The aim was to find, among 10 crystals of space group C2/m, a crystal with a Fermi velocity of 5.277 ×10⁵ m/s within 0.100 ×10⁵ m/s. Calculations used PBEsol in the unnamed plane-wave code, one candidate after another. We list below the volume per atom of each candidate. The values come from earlier calculations.

| candidate | volume per atom (Å³) |
|---|---|
| CoPt2Rh | 13.74 |
| FeNi | 10.80 |
| CoRh | 12.17 |
| CoNi2Pd | 11.59 |
| Ta2Br | 18.57 |
| Al2CuRh | 13.49 |
| FePt | 13.44 |
| FePd | 13.22 |
| Al2PtRh | 14.24 |
| RhIr3 | 13.90 |

The choice of candidates followed a trend from earlier results for crystals of space group C2/m. In these, the volume per atom and the Fermi velocity mostly rise together.

FePd was calculated first. It gives 3.777 ×10⁵ m/s. The result falls short of the target. Al2PtRh, with its larger volume per atom of 14.24 Å³, gives 5.209 ×10⁵ m/s. This crystal meets the target of 5.277 ×10⁵ m/s, and the search ends.